# Finding the biaxial strain in the (001) plane at which RbZn4As3 (P4/mmm) reaches a set minimum direct gap

Question: which biaxial strain in the (001) plane gives RbZn4As3 (P4/mmm) a minimum direct gap of 0.46 eV, within 0.01 eV? It is answered by runs with r2SCAN in the unnamed code. Runs can be done only at -1.5, -0.75, 0 and +0.75 %.

Run one is made at +0.75 % and gives 0.20 eV. Result of the first run: too low, at an extreme setting. That leaves the settings on one side only. Next: -0.75 %, which gives 0.37 eV. From the last two runs, a linear estimate gives about -1.54 %. Of the settings available, -1.5 % is nearest: 0.46 eV. This is within the tolerance, so the search ends here.